The pressure is to be found at which Au (fcc) has a Fermi velocity of 13.57 ×10⁵ m/s, within 0.01 ×10⁵ m/s. Calculations are done with revPBE in Elk. Prior to these calculations, all structures had been relaxed with PBEsol. Calculations are possible at 0, 2, 4 and 6 GPa and at no other setting.

First, 0 GPa is tried, giving 13.52 ×10⁵ m/s. An extreme setting was used first and produced a result below the target. Only one side of the range is left to search. 4 GPa gave 13.62 ×10⁵ m/s. A straight line through the last two runs reaches the target at about 2.0 GPa. The nearest available setting, 2 GPa, gives 13.57 ×10⁵ m/s. This is within the tolerance of the target, and the search ends.